Volume per atom of PdSbSe (P2_13) as a function of share of Se replaced by Te

Calculations with PET-MAD-S 1.6 in UPET determine the share of Se replaced by Te at which the volume per atom of PdSbSe (P2_13) comes to 22.4 Å³, within 0.1 Å³. The available settings are limited to 0, 25, 50, 75 and 100 %.

The run at 0 % comes first and gives 21.8 Å³. The starting setting lay at the limit of the range, and its value was below the target. All remaining candidates lay on one side of it. 25 % was tried next and gave 22.4 Å³. This lies within the tolerance of the target, so the search ends.